# Finding the share of In replaced by Ga that gives AlIn2As3 (Pm) the wanted density

For AlIn2As3 (Pm), we search for the share of In replaced by Ga that gives a density of 4.82 g/cm³ within 0.02 g/cm³, calculating each setting with PBEsol in GPAW. Keep in mind that calculations are available only at 0, 25, 50, 75 and 100 %, so the answer has to be one of these settings.

A first run at 50 % gives 4.92 g/cm³.

Since the result lies above the target and a single run shows no trend, we add a run at 75 %. It gives 4.81 g/cm³. This is within the tolerance, so the search stops here.